In this exercise, the basal-plane Drude plasma energy of 11 crystals of three elements is calculated candidate by candidate with r2SCAN+rVV10 in the unnamed code, until one is found at 7.168 eV within 0.100 eV.

For each candidate, the volume per atom has already been calculated. The table gives these values.

\begin{tabular}{lr}
\hline
candidate & volume per atom (Å³) \\
\hline
Al3Cu2Ag (P4/mmm) & 14.08 \\
NiAuSn2 (P-3m1) & 19.26 \\
AlCuPd2 (P4/mmm) & 13.44 \\
NbAlRh2 (P4/mmm) & 14.32 \\
AlCuRh2 (P4/mmm) & 12.81 \\
Al3Co2Ag (P4/mmm) & 12.81 \\
Al3Ni2Rh (P-3m1) & 12.26 \\
Al3CoNi2 (P-3m1) & 11.53 \\
AlRh2W (P4/mmm) & 13.78 \\
Al3Ni2Ag (P4/mmm) & 13.08 \\
AlNi2Cu (P4/mmm) & 11.11 \\
\hline
\end{tabular}

For crystals of three elements, earlier results indicate that the basal-plane Drude plasma energy is mostly higher where the volume per atom is larger. The choice of candidate is guided accordingly.

1. The search starts at Al3Co2Ag, whose calculated basal-plane Drude plasma energy is 3.859 eV.
2. Too low a value calls for a larger volume per atom. The next candidate is NiAuSn2, at 19.26 Å³, and it yields 7.137 eV.

With 7.137 eV, NiAuSn2 meets the target of 7.168 eV. The search required two runs.